# Screening crystals that contain tantalum by density of states near the Fermi level

We searched 12 crystals that contain tantalum for one with a density of states near the Fermi level of 1.06 states/eV per atom, within 0.03 states/eV per atom, computing the density of states near the Fermi level of each candidate in turn with rVV10 in VASP. Each structure was first relaxed with r2SCAN, and these calculations started from the result. The table gives the known mean atomic mass of every candidate.

```
candidate           mean atomic mass (u)
TaSn2 (I4/mcm)                     139.5
Zr2TaGe2 (P4/mbm)                  101.7
HfTa2Nb2C5 (R3m)                    78.6
TaSiC2 (R3m)                        58.3
Ta3Nb2C5 (C2/m)                     78.9
Ta3V2C5 (C2/m)                      70.5
Ta3W2 (Fmmm)                       182.1
TaIr2Mo5 (P-4m2)                   130.6
Sr2TaSnO6 (P4/mmm)                  57.1
TaCo3Ru3Mo (P-4m2)                  94.6
Ta4W (I4/m)                        181.5
TiTaCo3Ru3 (P-4m2)                  88.6
```

In earlier results for crystals that contain tantalum, the density of states near the Fermi level was mostly higher where the mean atomic mass was higher. The search uses this as a guide.

A first calculation for Zr2TaGe2 yields a density of states near the Fermi level of 0.43 states/eV per atom. As this falls short of the target, we moved to Ta4W, a crystal with a higher mean atomic mass (181.5 u), which gives 1.05 states/eV per atom. That is close enough to the target, 1.06 states/eV per atom, and the search ends with this crystal after two runs.